Searching among crystals of space group P1 that contain oxygen for a target mean nearest-neighbour distance

The question is which of 10 crystals of space group P1 that contain oxygen reaches a mean nearest-neighbour distance of 1.7858 Å, to within 0.0100 Å. Each candidate is calculated in turn using SevenNet-l3i5+D3(BJ) in SevenNet 0.13.0.

Below, the table lists the mean atomic mass of each candidate, which is already known.

\begin{tabular}{lr}
\hline
candidate & mean atomic mass (u) \\
\hline
SiGeO4 & 27.5 \\
ZrSi3Sn2O12 & 33.6 \\
ZrTi2Si3O12 & 25.7 \\
HfSi2PbN4O2 & 53.0 \\
TaNbAl2N4O2 & 41.6 \\
HfTiSi2N4O2 & 37.1 \\
Ta6NbSbN8O8 & 64.2 \\
BaSr3Sn4O8 & 62.7 \\
ZrTi3O8 & 30.2 \\
AlIn3P2O10 & 37.1 \\
\hline
\end{tabular}

The choice was guided by earlier results for crystals of space group P1 that contain oxygen, among which those with a higher mean atomic mass mostly also have a larger mean nearest-neighbour distance.

Starting with ZrTi2Si3O12, the calculated mean nearest-neighbour distance is 1.6881 Å. This is too low, so a crystal with a higher mean atomic mass is next: ZrSi3Sn2O12, whose mean atomic mass is 33.6 u. It gives 1.7180 Å. The last two results give a linear estimate of about 51.5 u for the mean atomic mass. Among the candidates left, HfSi2PbN4O2 is closest with 53.0 u, and its result is 1.7832 Å. The search stopped here, since this crystal gives the required value within the tolerance.